Which of 12 gallium-doped crystals that contain aluminium has a change in volume per atom of -0.209 %, within 0.040 %? We calculate the change in volume per atom one candidate at a time with r2SCAN in the unnamed code.

Previously calculated distances to the site's neighbours of the candidates are given below.

| candidate | crystal structure | defect | mean distance to neighbours (Å) |
|---|---|---|---|
| ScZn3AlO6 | R3m | Ga-doped, cell of 44 atoms | 1.89 |
| Na7Al3O8 | P-1 | Ga-doped, cell of 36 atoms | 1.86 |
| Al6InSb7 | R3m | Ga-doped, cell of 56 atoms | 2.65 |
| Al2PN | R3m | Ga-doped, cell of 52 atoms | 1.99 |
| Ti5Al2C3 | R-3m | Ga-doped, cell of 40 atoms | 2.97 |
| AlPt3 | I4/mcm | Ga-doped, cell of 32 atoms | 2.77 |
| Zn3AlInO6 | R3m | Ga-doped, cell of 44 atoms | 1.89 |
| Al12CuRu | Amm2 | Ga-doped, cell of 56 atoms | 2.83 |
| TiAlCu2 | Heusler | Ga-doped, cell of 32 atoms | 2.60 |
| Zn3Al2SnO8 | Cm | Ga-doped, cell of 28 atoms | 1.93 |
| MgAlAu2 | P6_3/mmc | Ga-doped, cell of 32 atoms | 2.66 |
| TiNbAl6 | C2/m | Ga-doped, cell of 24 atoms | 2.82 |

Among gallium-doped crystals that contain aluminium, a larger distance to the site's neighbours has mostly gone with a smaller change in volume per atom in earlier results, and this guides the search.

The first candidate, Ga-doped AlPt3, gives 0.206 %.

This is too high, so a crystal with a larger distance to the site's neighbours follows: Ga-doped Ti5Al2C3 (2.97 Å), giving -0.188 %.

The search stops here: this is the crystal sought.